## Searching crystals that contain tin for a chosen maximum zone-centre phonon frequency without LO shift

In this example we search 16 crystals that contain tin for one with a maximum zone-centre phonon frequency without LO shift of 224 cm⁻¹, within 20 cm⁻¹. Each candidate's maximum zone-centre phonon frequency without LO shift is calculated in turn with SevenNet-l3i5 in SevenNet. Earlier calculations give the volume per atom for every candidate, as shown here.

| candidate | volume per atom (Å³) |
|---|---|
| TaGeSnC (P3m1) | 19.37 |
| Si3Sn (P-4m2) | 23.96 |
| Si3Sn4C (P3m1) | 25.05 |
| Ge3Sn (P-3m1) | 26.66 |
| CsKSn2I6 (P4/mmm) | 49.18 |
| Mg4ZnSnO6 (P2/m) | 11.00 |
| Fe2NiSn (F-43m) | 13.52 |
| Mn3Co3Sn2 (P4mm) | 13.51 |
| Cs2GeSnI6 (P4/m) | 46.11 |
| SrSn2PbO6 (P-6m2) | 15.77 |
| Ca3SnO (Pm-3m) | 22.82 |
| Ni2CuSn3 (R-3c) | 17.89 |
| Sr3Nb2SnO9 (P4/mmm) | 13.83 |
| GeSnTeSe (R3m) | 28.61 |
| IrSn2 (fluorite) | 22.23 |
| VGeSn (Fdd2) | 17.83 |

A helpful pattern from earlier results on crystals that contain tin is that a larger volume per atom usually comes with a lower maximum zone-centre phonon frequency without LO shift. We follow it when choosing.

1. We begin with CsKSn2I6, which gives a maximum zone-centre phonon frequency without LO shift of 115 cm⁻¹.
2. That falls short of the target, so we choose a candidate with a smaller volume per atom, namely Cs2GeSnI6 at 46.11 Å³. The calculation gives 126 cm⁻¹.
3. The last two results define a straight line that reaches the target at a volume per atom of about 18.76 Å³. TaGeSnC, with 19.37 Å³, is the closest of the remaining crystals, and it gives 582 cm⁻¹.
4. That is too high, so we pick a crystal with a larger volume per atom: GeSnTeSe, whose volume per atom is 28.61 Å³. It gives 163 cm⁻¹.
5. If we draw a straight line through the last two results, the target falls at a volume per atom of roughly 27.26 Å³. The closest remaining candidate is Ge3Sn (26.66 Å³), which gives 219 cm⁻¹.

This is within the tolerance, so this crystal is the one we were looking for.